**Searching among crystals of space group R-3c for a given density**

This section searches 9 crystals of space group R-3c for a crystal with a density of 2.5 g/cm³, to within 0.1 g/cm³. Each candidate in turn is calculated in SIESTA with PBEsol+D3(BJ).

The following table gives the mean atomic mass, known already, for all candidates.

```
candidate  mean atomic mass (u)
In2S3                     65.16
MgSiO3                    20.08
LiNO3                     13.79
ZnCO3                     25.08
LaAlO3                    42.78
In2O3                     55.53
MgCO3                     16.86
Al2O3                     20.39
MgGeO3                    28.99
```

For crystals of space group R-3c, earlier results link a higher mean atomic mass to a higher density in most cases. The choice of the next candidate follows this rule.

1. Calculated first, MgSiO3 has a density of 3.3 g/cm³.
2. Since the value exceeds the target, the search moves to LiNO3, whose mean atomic mass of 13.79 u is lower. Its result is 2.5 g/cm³.

Since this falls within the tolerance, the search is complete and this crystal is the answer.